# Searching crystals of three elements for a crystal with a target minimum direct gap

Among 15 crystals of three elements, I searched for one whose minimum direct gap is 3.3 eV to within 0.2 eV. Each candidate was calculated separately with HSE06 in VASP 6.6.1. Structural relaxation was done separately, with r2SCAN, before these runs. The table below lists the mean atomic mass of each candidate, which was already known.

| candidate | structure | mean atomic mass (u) |
|---|---|---|
| MgCN2 | P6_3/mmc | 16.1 |
| In3SbAs2 | Imm2 | 102.7 |
| Mg3Hg2O5 | R-3m | 55.4 |
| YAgS2 | P3m1 | 65.2 |
| Cu2PbO2 | I4_1/amd | 73.3 |
| ScGa5N6 | P-4m2 | 39.8 |
| AlCuSe2 | R3m | 62.1 |
| ZnPbP2 | P-4m2 | 83.6 |
| In5As4P | Imm2 | 90.5 |
| Al5BAs6 | P3m1 | 49.6 |
| KCdSb | P4/nmm | 91.1 |
| V2Pb3O8 | C2 | 65.5 |
| ZrHf3O8 | P2/m | 62.9 |
| HfRhAs | half-Heusler | 118.8 |
| La2PN | P4/nmm | 80.7 |

Earlier results for crystals of three elements link the two properties: a higher mean atomic mass mostly means a smaller minimum direct gap. I pick the candidate accordingly. I started with Mg3Hg2O5 and obtained 1.8 eV. The result is below the target. Next came ScGa5N6, with a lower mean atomic mass of 39.8 u, which gave 3.2 eV. That matches the target of 3.3 eV within the tolerance, so this is the crystal I was after.